### Locating the share of Ca replaced by Pb at which CaF2 (fluorite) reaches a set lattice parameter a

The question for CaF2 (fluorite) is which share of Ca replaced by Pb gives a lattice parameter a of 5.67 Å within 0.02 Å. Runs with PBEsol in SIESTA 5.4.2 settle it. We can run the calculation at 0, 25, 50, 75 and 100 %, but not at any other setting.

A first run at 100 % yields 5.91 Å. Run one was made at the edge of the available settings. Its value was too high, which leaves settings on one side only. Setting 75 % comes next and gives 5.80 Å.

From the last two runs, a linear estimate gives 45 %. At 50 %, the closest available setting, the result is 5.68 Å. The result is close enough to 5.67 Å, and no further runs are needed.